Search among crystals that contain magnesium for a crystal with a given band gap

Calculations with DD-RSH-CAM in VASP 6.6.1 were run on one candidate at a time to find which of 11 crystals that contain magnesium had a band gap of 1.3 eV, within 0.1 eV. Before these calculations, the structures had been relaxed with r2SCAN. Values of mean atomic mass, available in advance for all candidates, are listed here.

| candidate | structure | mean atomic mass (u) |
|---|---|---|
| MgAlGaO4 | Imma | 26.4 |
| MgZnO2 | R3m | 30.4 |
| BaMg2Sb2 | P-3m1 | 85.9 |
| MgS | R3m | 28.2 |
| MgSiAsP | I2_12_12_1 | 39.6 |
| Mg2Ge2As3P | C2 | 56.2 |
| BaMg2P2 | P-3m1 | 49.6 |
| BaMg2As2 | P-3m1 | 67.2 |
| MgCd5S6 | Cm | 64.9 |
| MgHgTe2 | I-42d | 120.0 |
| BaMg2N2 | P-3m1 | 42.8 |

Among crystals that contain magnesium, a higher mean atomic mass had mostly gone with a smaller band gap in earlier results, and the choice was guided by this.

1. The search began with MgCd5S6, whose band gap came out as 3.0 eV.
2. The result was above the target, so the next candidate had a higher mean atomic mass. This was BaMg2As2 (67.2 u), which gave 1.7 eV.
3. Since the last result exceeded the target, BaMg2Sb2 was tried next, as its mean atomic mass of 85.9 u was higher. It gave 1.3 eV.

The tolerance was met with this crystal, and the search ended.